The aim was to find the share of Al replaced by Sc at which the lattice parameter a of AlN (zinc blende) reached 4.90 Å, within 0.02 Å. Calculations with MACE-MPA-0 in MACE 0.3.16 were used to answer this. Only the settings 0, 25, 75 and 100 % were available for the runs.

Starting at 25 %, the calculated value was 4.53 Å.

Being too low, the first result alone did not indicate which way to move. A second run at 75 % gave 4.78 Å.

From the last two runs, a linear estimate placed the target near 99 %. The nearest available setting, 100 %, gave 4.90 Å.

This met the target: at 100 % the value was 4.90 Å, after three runs in total.